We seek the pressure at which ZrHf3O8 (Cmmm) has a mean nearest-neighbour distance of 2.174 Å, to within 0.001 Å, and we use r2SCAN in VASP 6.6.1 to find it. The calculations cover only the settings 0, 2.5, 5 and 7.5 GPa.

At 0 GPa, the starting point, the calculation yields 2.180 Å.

The value so far is too high. Since pressure usually brings the atoms closer together, the next run moves to 5 GPa, which gives 2.168 Å.

From a linear estimate through the last two points, the target lies at about 2.5 GPa. At 2.5 GPa, the closest available setting, the calculation gives 2.174 Å.

Here the result reaches the target of 2.174 Å within the tolerance, and the search ends.